At which biaxial strain in the (0001) plane does Ga7As3P4 (R3) have a minimum direct gap of 1.166 eV, within 0.010 eV? This is determined with LDA calculations in GPAW 26.7.0. Geometries come from an earlier relaxation with PBEsol. Permitted settings for the runs are -0.5, 0, +0.5 and +1 %. Intermediate values are not available.

At 0 %, the result is 1.122 eV. This is too low, and one run does not show which direction raises it. A second run at +1 % gives 0.918 eV. The last step went the wrong way. The next run, on the other side at -0.5 %, gives 1.163 eV. With this result inside the tolerance, the search ends. It took three runs.